## Search among crystals of space group I4/mmm for a given bulk modulus

Target: a bulk modulus of 60 GPa, within 6 GPa, among 10 crystals of space group I4/mmm. Each candidate is calculated in turn with PBE in VASP 6.6.1. The candidates and their volume per atom, taken from earlier calculations:

<table>
<tr><th>candidate</th><th>volume per atom (Å³)</th></tr>
<tr><td>LiAl3</td><td>16.4</td></tr>
<tr><td>YSc2InN4</td><td>12.8</td></tr>
<tr><td>Sc2SeO2</td><td>15.1</td></tr>
<tr><td>Zr2HfN3</td><td>12.0</td></tr>
<tr><td>Ba4ZrHf2SnO12</td><td>14.9</td></tr>
<tr><td>Be12Ni</td><td>8.2</td></tr>
<tr><td>In</td><td>27.5</td></tr>
<tr><td>Sr5Ca3</td><td>49.9</td></tr>
<tr><td>Al4In</td><td>18.7</td></tr>
<tr><td>Ti2Zn</td><td>16.3</td></tr>
</table>

The choice was guided by earlier results for crystals of space group I4/mmm: where the volume per atom is larger, the bulk modulus is mostly lower.

1. A first calculation, for Ba4ZrHf2SnO12, gives 151 GPa.
2. To bring the result down, In is calculated next, with a larger volume per atom of 27.5 Å³. It gives 35 GPa.
3. The value lies below the target. A smaller volume per atom is therefore sought, and Al4In, at 18.7 Å³, gives 61 GPa.

The crystal sought has been found.